**Setting the mean nearest-neighbour distance of HfMoN2 (P-6m2) by biaxial strain in the (0001) plane**

For HfMoN2 (P-6m2), I searched for the biaxial strain in the (0001) plane that gives a mean nearest-neighbour distance of 2.184 Å, within 0.001 Å. The runs used PET-OMAD-S in UPET. At the moment the only settings I can compute are -0.75, 0, +0.75 and +1.5 %.

Starting at 0 %, I got 2.178 Å. The current value is too low. The relevant fact here is that stretching a crystal usually moves its atoms apart. Following it, the next setting is +1.5 %. That run gives 2.189 Å.

The linear estimate from the last two runs is about +0.82 %. I used +0.75 %, the closest setting, and got 2.184 Å. This one is within the tolerance. The search is finished.